### Matching a target band gap within a set of crystals of three elements

Among 9 crystals of three elements, we look for one with a band gap of 1.01 eV within 0.20 eV, calculating the band gap with HSE06 in the unnamed code for one candidate at a time. The crystal structures come from an earlier relaxation with PBEsol. Each candidate comes with a known mean atomic mass, collected in the table below.

| candidate | structure | mean atomic mass (u) |
|---|---|---|
| SrTiO3 | cubic perovskite | 36.70 |
| Ga3AlN4 | P3m1 | 36.52 |
| LaIn2N3 | P-3m1 | 68.43 |
| Ni3TeO6 | R3 | 39.97 |
| LaRu2Ge2 | I4/mmm | 97.26 |
| SiGeO4 | P-3m1 | 27.45 |
| YCu3S3 | R-3 | 53.67 |
| Hf3CuN4 | Pm-3m | 81.88 |
| ScTaO4 | P2/c | 48.32 |

The choice follows a trend from earlier results for crystals of three elements: where the mean atomic mass is higher, the band gap is mostly smaller. We begin with YCu3S3, which gives 2.18 eV. The value exceeds the target, so we move to LaIn2N3, whose mean atomic mass of 68.43 u is higher. It gives 1.30 eV. The result is too high. A higher mean atomic mass points to Hf3CuN4, with 81.88 u, and the calculation gives 0.00 eV. None of the untried candidates has a mean atomic mass between 68.43 u and 81.88 u, the range in which the results so far and the search rule place the wanted crystal. The search therefore ends after three runs without finding it. The closest value belongs to LaIn2N3, at 1.30 eV.